Locating a crystal with a given electron affinity among films with (001) faces

Here the search runs over 10 films with (001) faces, seeking an electron affinity of 1.421 eV within 0.200 eV. We compute one candidate at a time, with r2SCAN in VASP. Note for reference: the atomic positions and cells were relaxed with PBEsol before these calculations were run.

The following table collects the band gap of the candidates, as found in earlier calculations.

| candidate | crystal structure | film | band gap (eV) |
|---|---|---|---|
| AgF(001) | rock salt | 7.3 Å | 0.4 |
| OsSe2(001) | Pa-3 | 11.9 Å | 0.3 |
| MgSnS2(001) | – | 10 Å, Sn at the surface | 0.9 |
| MnWO4(001) | P2/c | 10.0 Å | 1.5 |
| SnO2(001) | rutile | 4.8 Å | 0.9 |
| KF(001) | rock salt | 10.6 Å | 6.1 |
| Ge3Sn2O10(001) | – | 7 Å, Sn at the surface | 0.6 |
| TiGe2O6(001) | C2 | 5.8 Å | 2.8 |
| ZrGeO4(001) | I4_1/a | 10.5 Å | 4.4 |
| CaSe(001) | rock salt | 11.8 Å | 2.6 |

Earlier results for films with (001) faces show that those with a larger band gap mostly have a smaller electron affinity. This guides the choice of the next candidate. Our first choice is Ge3Sn2O10(001). Its electron affinity is 5.280 eV. To bring the value down, we pick KF(001), whose band gap of 6.1 eV is larger. This yields 0.310 eV. A linear estimate based on the last two results suggests a band gap of about 4.9 eV. We therefore calculate ZrGeO4(001), whose band gap of 4.4 eV is the nearest remaining, and find 3.450 eV. It is worth recording where this search finishes. The bounds on the band gap are 4.4 eV and 6.1 eV, fixed by the results so far and by the guiding rule, and no untried crystal falls between them. The best we managed was 0.310 eV, for KF(001), after three runs in total.